# Search over the biaxial strain in its plane for a specified ionisation energy in GaSe (single layer)

The aim here is to find the biaxial strain in its plane at which GaSe (single layer) has an ionisation energy of 5.815 eV, within 0.009 eV, using PBEsol calculations in Quantum ESPRESSO 7.5. The workflow supports runs at the following settings only: -1.2, 0, +1.2 and +2.4 %.

We start at 0 %, which gives 5.868 eV. This is too high, and one run does not show which way to go, so a second run is made at +2.4 %. It gives 5.760 eV. A straight line through the last two runs reaches the target at about +1.2 %. The nearest available setting is +1.2 %, which gives 5.810 eV. As this falls within the tolerance, the search is complete after three runs.

A complete list of the runs, in chronological order, is given below.

```
strain (%)  ionisation energy (eV)
0                            5.868
2.4                          5.760
1.2                          5.810
```